The task is set for In2TeSe (single layer). At which biaxial strain in its plane does its mean nearest-neighbour distance come to 2.771 Å, within 0.002 Å? Calculations with PET-OMat-S in UPET 0.3.1 are used to answer this. No settings other than -2, -1, 0, +1 and +2 % can be used for the runs.

The starting point is 0 %. There, 2.781 Å is found.

-1 % is chosen next. The reason is that the current value is too high and stretching a crystal usually moves its atoms apart. The run at -1 % gives 2.772 Å.

This is within the tolerance, and the search ends.